Biaxial strain in the (001) plane as a control on the mean nearest-neighbour distance of Ti6AlNi (Pm-3)

The task: find the biaxial strain in the (001) plane at which Ti6AlNi (Pm-3) has a mean nearest-neighbour distance of 2.482 Å, within 0.001 Å. We calculate with PBEsol in the unnamed code. We restrict the search to -1, -0.5, 0, +0.5 and +1 %, since these are the only settings at which a run is possible.

At +1 %, our first run yields 2.501 Å. So far the result is too high. We know that stretching a crystal usually moves its atoms apart. This points us to 0 %, and the run there gives 2.496 Å. That brings us closer without reaching the target. We go further, to −1 %, which gives 2.482 Å. We are now within the tolerance, so no further run is needed. The search takes three runs in total.

The following table gathers each of these runs in the sequence we performed them.

```
strain (%)  mean nearest-neighbour distance (Å)
1                                         2.501
0                                         2.496
−1                                        2.482
```